### Finding the pressure at which FeCoPt (Imm2) reaches a set lattice parameter b

Question: at which pressure does the lattice parameter b of FeCoPt (Imm2) reach 3.643 Å, within 0.002 Å? I answer it with EAM calculations in LAMMPS. The settings available to me are 0, 2, 4 and 6 GPa, and no others.

Starting point: 0 GPa, giving 3.656 Å.

The value so far is too high. Since pressure usually shortens the lattice parameters, I moved to 2 GPa, which gives 3.644 Å.

The result matches the target of 3.643 Å closely enough, so I end the search.